We want the biaxial strain in the (001) plane that brings the density of Ba2ZrSnO6 (P4/mmm) to 6.793 g/cm³, allowing 0.020 g/cm³ either way. Calculations with rigid-ion Morse in LAMMPS settle this. The workflow supports runs at -2.4, -1.2, 0, +1.2 and +2.4 % and at no other settings.

The starting point is +1.2 %, with a result of 6.568 g/cm³. The value so far is too low. Since stretching a crystal usually lowers its density, the next setting to try is -1.2 %, which gave 6.797 g/cm³. That falls within the tolerance, which finishes the search after two runs. An interpolation between the runs suggests that exactly 6.793 g/cm³ corresponds to about -1.16 %.